# Searching crystals that contain sulfur for a given band gap

The question is which of these 14 crystals that contain sulfur has a band gap of 2.5 eV, within 0.1 eV. The band gap is calculated with HSEsol in VASP, one candidate at a time. These runs start from structures that had already been relaxed with r2SCAN+D3(BJ). Here is the mean atomic mass for all candidates, which was known beforehand.

| candidate | mean atomic mass (u) |
|---|---|
| Zn2SO4 (P2/c) | 32 |
| Hg2SO4 (P2/c) | 71 |
| InSbS (C2/m) | 90 |
| HfSnS4 (P2/m) | 71 |
| Mo2Se3S (Pmn2_1) | 77 |
| ReWS4 (P-3m1) | 83 |
| Ta2MoSe4S2 (P3m1) | 93 |
| ZrS2 (CdI2 type) | 52 |
| ZrHfSe3S (C2/m) | 90 |
| Bi2Te2S (R-3m) | 141 |
| Ta2WSe4S2 (P3m1) | 103 |
| Hf2TiSe3S3 (Cm) | 82 |
| Sb2S3 (R-3m) | 68 |
| InSbTe2S (R3m) | 105 |

For crystals that contain sulfur, earlier results link a higher mean atomic mass to a smaller band gap in most cases. This is used to pick the next candidate. I started with InSbTe2S and got a band gap of 0.2 eV. Too low. The next candidate is ZrS2, whose mean atomic mass is lower at 52 u, and it gives 1.6 eV. Since the value falls short, a candidate with a lower mean atomic mass comes next. That is Zn2SO4 (32 u), which gives 3.6 eV. No hit this time. The computed values point to a mean atomic mass between 32 u and 52 u for the crystal we are after, and no remaining candidate sits in that range. ZrS2 came closest with 1.6 eV.